## Finding the strain along [001] under uniaxial stress that gives Pb4Se3S (P4/mmm) the desired volume per atom

Calculations with PBEsol in VASP were used to determine at which strain along [001] under uniaxial stress the volume per atom of Pb4Se3S (P4/mmm) comes to 27.253 Å³, within 0.080 Å³. Runs are available at -4.5, -3, -1.5 and 0 % and at no other settings, which means the setting in question can only be one of these.

A first calculation at -4.5 % yields 26.633 Å³. It is known that stretching a crystal usually gives it more volume. With the current value too low, this pointed the search toward -3 %, and the run there gave 27.037 Å³. From a straight line through the last two runs, the target should be reached at about -2.2 %. The next run is therefore made at -1.5 %, the nearest setting available, and gives 27.419 Å³. No available setting met the tolerance. The target 27.253 Å³ lies between the results for -3 % and -1.5 %, which are neighbours among the settings, but neither came close enough. The nearer of the two is -1.5 %, at 27.419 Å³, and a straight line between the two results reaches the target at about -2.2 %.